We looked for the strain along [100] under uniaxial stress that brings the mean nearest-neighbour distance of TiAu4 (I4/m) to 2.7924 Å, with a tolerance of 0.0004 Å, using PBEsol in the unnamed plane-wave code. Our choice was restricted to the settings we could actually run, which were -1.5, -0.75, 0, +0.75 and +1.5 %.

The first run, at 0 %, gives 2.7883 Å.

The result is too low. With only one point the direction is unclear, so we checked +0.75 % as well: 2.7858 Å.

Drawing a straight line through the last two results puts the target near -1.23 %, so we ran the closest available setting, -1.5 %, and got 2.7926 Å.

That lies within the tolerance of the target, so no more runs are needed.